Which of 14 films with (11-20) faces that contain tellurium gives an electron affinity of 3.33 eV? We accept results within 0.03 eV. Calculations use LDA in SIESTA, one candidate at a time. All calculations start from structures relaxed with PBEsol. Earlier calculations give the band gap of each candidate. The table below lists them.

| candidate | crystal structure | film | band gap (eV) |
|---|---|---|---|
| AlInTeC(11-20) | R3m | 7.7 Å | 1.0 |
| Pb2TeS(11-20) | R-3m | 4.4 Å | 1.4 |
| Al2TeC(11-20) | R3m | 7.2 Å | 0.8 |
| CdHgTeS(11-20) | R3m | 4.4 Å | 1.8 |
| Zn4TeSe2S(11-20) | P3m1 | 6.0 Å | 2.4 |
| YCuTe2(11-20) | P3m1 | 6.4 Å | 0.6 |
| MgTe(11-20) | wurtzite | 9.1 Å | 2.8 |
| Pb5Te2S3(11-20) | R-3m | 8.6 Å | 1.0 |
| YInTeSe(11-20) | R3m | 6.3 Å | 1.1 |
| Cd2TeSe(11-20) | P3m1 | 13.3 Å | 1.2 |
| Zn2TeS(11-20) | R3m | 4.0 Å | 3.0 |
| MgCd3Te4(11-20) | R3m | 6.9 Å | 1.8 |
| Hg3Te2Se(11-20) | P3m1 | 6.8 Å | 1.1 |
| PtTeS(11-20) | P3m1 | 3.8 Å | 0.7 |

We pick candidates using earlier results for films with (11-20) faces that contain tellurium. In that group, a larger band gap mostly means a smaller electron affinity.

We start with Pb5Te2S3(11-20). The result is 3.75 eV. Since the value is too high, we look for a larger band gap. CdHgTeS(11-20) has 1.8 eV. It gives 3.85 eV. CdHgTeS(11-20) went the wrong way. The band gap alone does not decide the outcome. Since the value is too high, we look for a larger band gap. MgTe(11-20) has 2.8 eV. It gives 3.34 eV. The result is close enough to the target. So this crystal is the one we wanted.